Worked exercise: from a list of 12 crystals of space group P4/mmm, identify one with a Young's modulus of 187.49 GPa, give or take 9.00 GPa. The calculations use SevenNet-0 in SevenNet 0.13.0 and are done one by one.

From earlier calculations, the volume per atom of each candidate is already known, as listed below.

```
candidate    volume per atom (Å³)
TiTaC2                     10.762
Mg6GaSn                    21.712
Th2SiGeTe2                 27.105
In2TeSe                    28.794
NiAg                       14.197
Mn2FeNi9                   11.200
Ti2Ta2NbIr5                15.796
ZrInCN                     12.934
HfTiAsC                    15.500
NiPt                       13.385
NaInO                      17.385
Ba2ZrSnO6                  15.051
```

Previous results for crystals of space group P4/mmm suggest that a larger volume per atom generally accompanies a lower Young's modulus. The choice of candidate is guided by this. Starting with ZrInCN, the calculation gives 261.85 GPa. Since the value is too high, we choose Ti2Ta2NbIr5, with a larger volume per atom of 15.796 Å³, and obtain 118.31 GPa. The straight line through the last pair of results reaches the target at a volume per atom of about 14.417 Å³. We therefore take NiAg, whose volume per atom is 14.197 Å³, and find 121.54 GPa. That is too low, so we turn to a crystal with a smaller volume per atom: NiPt, whose volume per atom is 13.385 Å³. It gives 193.51 GPa. With this result we have found the crystal sought, and the search ends.